The task in this entry is to find the biaxial strain in the (0001) plane at which the volume per atom of Cd2HgSeS2 (P3m1) comes to 25.575 Å³, with a tolerance of 0.040 Å³. I use Stillinger-Weber in LAMMPS. Only the settings -2.4, -1.6, -0.8 and 0 % are open to calculation.

Beginning with -1.6 %, I get 25.288 Å³. So far the result is too low. It is known that stretching a crystal usually gives it more volume. This points me to 0 %, and that run gives 25.847 Å³. The linear estimate through the last two points is -0.78 %. Taking the nearest available setting, -0.8 %, I obtain 25.567 Å³. This result lies close enough to 25.575 Å³, and the search ends after three runs.